The longitudinal speed of sound is to be calculated, candidate by candidate, for 14 crystals of three elements until one matches 6.990 km/s within 0.200 km/s. All runs use MACE-MPA-0 in MACE. Each candidate's mean atomic mass, known in advance, is given in the table.

| candidate | mean atomic mass (u) |
|---|---|
| Ir2RuSi6 (P-3m1) | 73 |
| La3InC (Pm-3m) | 109 |
| ScRhSe (half-Heusler) | 76 |
| TaAlO4 (I4_1/amd) | 45 |
| Cs2HfCl6 (Fm-3m) | 73 |
| Ta6RhIr (Pm-3) | 173 |
| AlPt2Mo (Pmm2) | 128 |
| Fe8Si7Ge (R3) | 45 |
| Hf2GeN4 (P2_1/m) | 69 |
| Sc5Ga2N7 (R-3m) | 33 |
| In2SbP (P-4m2) | 96 |
| TiCrC2 (R-3m) | 31 |
| Al3CoAg (P3m1) | 50 |
| GaFe2B2 (Cmmm) | 41 |

The choice of the next candidate follows a trend seen in earlier results for crystals of three elements: a higher mean atomic mass mostly accompanies a lower longitudinal speed of sound. For TiCrC2, the first candidate, the longitudinal speed of sound comes out as 9.303 km/s. Since the value lies above the target, we choose Ir2RuSi6, a crystal with a higher mean atomic mass (73 u). It returns 5.062 km/s. From a straight line through the latest two points, the target corresponds to a mean atomic mass of about 54 u. We calculate Al3CoAg (50 u), the closest match, and obtain 6.241 km/s. A straight line through the last two results puts the target at a mean atomic mass of about 35 u. Of the remaining candidates, Sc5Ga2N7 comes nearest (33 u) and gives 8.530 km/s. The result exceeds the target. We turn to TaAlO4, whose mean atomic mass is higher at 45 u, and obtain 6.943 km/s. The search concludes with this crystal, which matches the target.